Identification of a crystal with the required volume per atom among crystals that contain yttrium

From 10 crystals that contain yttrium, a crystal with a volume per atom of 23.006 Å³, within 0.500 Å³, is to be found. Candidates are calculated singly with PBEsol in VASP.

For each candidate, the known mean atomic mass is given in the following table.

| candidate | mean atomic mass (u) |
|---|---|
| NaCaYCu2S4 (P-42m) | 45.3 |
| Y2TlAg (Heusler) | 122.5 |
| Y6Sc4GaInN12 (C2/m) | 44.4 |
| Y2AlGaO6 (P-6m2) | 37.1 |
| YZnGaO4 (R3m) | 41.1 |
| Y2Tl2S3O (Pm) | 87.3 |
| YH3O3 (P6_3) | 20.0 |
| YH2 (fluorite) | 30.3 |
| YSc2BN4 (I-4m2) | 30.7 |
| LaYSn6 (Fm-3m) | 117.5 |

In choosing among the candidates, use is made of the observation that, for crystals that contain yttrium, a higher mean atomic mass mostly goes with a larger volume per atom.

1. A volume per atom of 11.237 Å³ is obtained for YSc2BN4, the first candidate.
2. The result is too low. Y2Tl2S3O, whose mean atomic mass is higher at 87.3 u, follows and gives 23.615 Å³.
3. This is too high, so a crystal with a lower mean atomic mass is taken next: NaCaYCu2S4, with 45.3 u. It gives 22.899 Å³.

The crystal sought is thus identified after three runs.